Finding the share of Ga replaced by Al that gives GaSb (zinc blende) the wanted heat capacity at 300 K

I wanted to find the share of Ga replaced by Al at which GaSb (zinc blende) had a heat capacity at 300 K of 23.69 J/(K·mol of atoms), to within 0.06 J/(K·mol of atoms), and ran PET-OMAD-S calculations in UPET to find it. The set of settings open to calculation was 0, 25, 50, 75 and 100 %, and nothing else.

The starting point was 0 %, and the run there gave 23.94 J/(K·mol of atoms).

The result from the first run, made at an end setting, was too high. Because no setting existed past that end, the search could only continue in one direction, and 50 % gave 23.36 J/(K·mol of atoms).

A linear estimate from the previous two points gave about 22 %. I ran the nearest available setting, 25 %, which gave 23.66 J/(K·mol of atoms).

Since that was close enough to 23.69 J/(K·mol of atoms), no further runs were needed.